Target: a volume per atom of 19.793 Å³ for CuAg4AuSn4 (Pm), within 0.040 Å³. The setting varied is pressure, and each run is carried out with PBEsol in VASP. The permitted settings are fixed at 0, 1, 2 and 4 GPa, and no other values can be requested.

At 0 GPa, the initial run yields 20.667 Å³. At this point the result is too high. It is known that pressure lowers the volume per atom, so the search moves to 1 GPa, obtaining 20.421 Å³. Drawing a straight line through the two most recent points suggests about 3.6 GPa. The closest setting that can be used is 4 GPa, yielding 19.776 Å³. With this value inside the tolerance, the workflow finishes.

Each run discussed in this section appears in the table below, listed in the order in which it was made.

```
pressure (GPa),volume per atom (Å³)
0,20.667
1,20.421
4,19.776
```